This search looks among 13 crystals of space group P31m for one whose density is 5.6 g/cm³ within 0.1 g/cm³, calculating candidates one by one with PBEsol in VASP. The candidates and their known mean atomic mass are listed below.

| candidate | mean atomic mass (u) |
|---|---|
| GaIn2Cu3Se3S3 | 68.6 |
| Sr3Zn6SbAs5 | 76.8 |
| Mn3Co3SO5 | 37.8 |
| Hg3SeS2 | 124.1 |
| GeSiC2 | 31.2 |
| Al3Ga2BAs6 | 56.7 |
| Mg3Zn3Te5Se | 82.2 |
| Al3B3SbP2N3 | 28.3 |
| Zn6Te5O | 87.2 |
| Zn3Si2GeP6 | 42.6 |
| Zn3Hg3TeSe5 | 110.0 |
| YSc3Ga3In2P9 | 52.3 |
| AlGa3In2Sb6 | 99.7 |

Earlier results for crystals of space group P31m show that those with a higher mean atomic mass mostly have a higher density, and this guided the choice of candidates.

1. For the first candidate, Al3B3SbP2N3, the calculation gives 3.8 g/cm³.
2. This is too low, so a crystal with a higher mean atomic mass comes next: Sr3Zn6SbAs5, whose mean atomic mass is 76.8 u. It gives 5.6 g/cm³.

Its value matches the target of 5.6 g/cm³ within the tolerance, so this crystal is the one the search was looking for.